Search over share of Li replaced by Na for the mean nearest-neighbour distance of LiTaO3 (R-3c)

Which share of Li replaced by Na brings the mean nearest-neighbour distance of LiTaO3 (R-3c) to 1.9704 Å, within 0.0050 Å? r2SCAN calculations in VASP are made at several settings to find out. Runs are available only at 0, 25, 50, 75 and 100 %.

A first calculation at 75 % yields 2.0408 Å.
With the result too high and only one run so far, a second is made at 100 %: 2.0620 Å.
The direction was wrong. On the other side, at 50 %, the result is 2.0196 Å.
Continuing in the same direction, the next run at 0 % gives 1.9678 Å.
The value is close enough to the target, so no further run is needed. The search took four runs.
The runs, interpolated, put exactly 1.9704 Å at about 2.5 %.